The aim of this numerical experiment is to find the pressure at which the lattice parameter c of TiTaMo6 (P4/mmm) reaches 6.305 Å, within 0.003 Å, using rSCAN calculations in VASP. The setup permits computations at 0, 1.5, 3 and 6 GPa, and no further settings are included in the series.

At 0 GPa, the starting point of the search, the result is 6.331 Å.

As the current result is too high and pressure usually shortens the lattice parameters, the search continues on the side this indicates, with 3 GPa. That run gives 6.304 Å. This lies within the tolerance around the target of 6.305 Å, so the search ends here after two runs.